Which of 14 crystals that contain gallium has a maximum zone-centre phonon frequency without LO shift of 741.17 cm⁻¹, to within 20.00 cm⁻¹? We calculate the maximum zone-centre phonon frequency without LO shift with MACE-MPA-0+D3(BJ) in MACE 0.3.16, one candidate at a time.

The following table collects the bulk modulus of the candidates, as found in earlier calculations.

```
candidate    structure  bulk modulus (GPa)
Mg2Al3GaO8          Cm               177.0
AlGa2SbAs2        Imm2                65.8
LaSc2GaO6           R3               156.3
ScGaCu2O4        P-3m1               130.8
AlGa2N3           P3m1               171.6
GaIn4As5           R3m                57.7
Ga2BP3            Imm2                90.0
Al2Ga2InSb5        R3m                53.4
Ga3In3TeSe5         Cm                29.7
Ga8Te2Se5S          Pm                34.0
Al2GaIn2As5         Cm                69.8
GaBP2             P3m1               107.4
AlGa4P5          I-4m2                87.0
Ba2TaGaN4         P4mm               111.5
```

The choice is guided by what earlier results show for crystals that contain gallium, namely that a higher bulk modulus mostly comes with a higher maximum zone-centre phonon frequency without LO shift. The first candidate is Ga3In3TeSe5, with a maximum zone-centre phonon frequency without LO shift of 253.84 cm⁻¹. The result lies below the target. We therefore move to LaSc2GaO6, with a higher bulk modulus of 156.3 GPa, and obtain 657.15 cm⁻¹. Since this falls short, we choose a candidate with a higher bulk modulus, namely Mg2Al3GaO8 (177.0 GPa). Its result is 807.42 cm⁻¹. The linear estimate from the last two results places the target near a bulk modulus of 167.9 GPa. The closest remaining candidate is AlGa2N3, at 171.6 GPa, which yields 757.61 cm⁻¹. This result is within the tolerance of the target value, so the search stops, having needed four runs.